The question: which of 11 crystals that contain silicon has an effective hole mass of 0.92 mₑ, within 0.05 mₑ? The effective hole mass is calculated with r2SCAN+D3(BJ) in GPAW, for one candidate at a time. Each candidate's band gap is already known from earlier work. Here they are.

| candidate | structure | band gap (eV) |
|---|---|---|
| Si3GeS8 | I-42m | 1.6 |
| CuSiH12N2O6 | P-1 | 1.6 |
| SiSn3Se4S4 | P-3m1 | 0.7 |
| SiSbTe3 | R-3 | 0.7 |
| SiS2 | P4_2/nmc | 1.9 |
| GeSiC2 | P-6m2 | 1.8 |
| SiGeBi2Te6 | P31m | 0.8 |
| SiPCl | Cc | 0.9 |
| Si3N4 | P6_3/m | 5.0 |
| Si2H2O3 | R-3 | 6.9 |
| SiSnSe3S | P3m1 | 0.7 |

Earlier work on crystals that contain silicon helps here. In those crystals, the effective hole mass mostly rises as the band gap rises. So we pick candidates accordingly.

First up is SiSbTe3, with a result of 0.69 mₑ. The result is below the target. We move to SiGeBi2Te6, with a larger band gap of 0.8 eV. Its result is 0.57 mₑ. So SiGeBi2Te6 moved us away from the target. The rule of thumb fails here, and the band gap is not the whole story. The search goes on. A larger band gap should bring the value up. So we try Si3GeS8, at 1.6 eV. The result is 0.93 mₑ. So this crystal is the one sought. We stop here.